### Screening crystals of space group P4/nmm by bulk modulus

The task is to find which of 13 crystals of space group P4/nmm has a bulk modulus of 194.0 GPa, give or take 8.0 GPa. Each candidate is calculated in turn with r2SCAN, using the unnamed code.

Earlier calculations already provide the volume per atom of each candidate, as listed below.

```
candidate  volume per atom (Å³)
LiAlSi                   17.770
HfTiC2                   11.404
NaMgBi                   28.896
WSiAs                    15.432
ZrTiCu                   17.336
NaLiTe                   25.010
LaClO                    19.648
BaClF                    23.415
KMgBi                    33.652
TaNb                     18.034
TaSeN                    13.934
ZrVN                     12.750
ZrIrP2                   15.993
```

Previous results for crystals of space group P4/nmm point to a pattern. Those with a larger volume per atom tend to have a lower bulk modulus, and this pattern steers the search.

For ZrTiCu, tried first, the bulk modulus is 117.0 GPa. The result is below the target. Turning to a crystal with a smaller volume per atom, we pick HfTiC2 (11.404 Å³) and get 246.7 GPa. Joining the last two results with a straight line points to a volume per atom near 13.814 Å³. The closest remaining candidate is TaSeN, at 13.934 Å³, which yields 188.9 GPa. The target of 194.0 GPa has now been reached closely enough, and this crystal ends the search after three runs.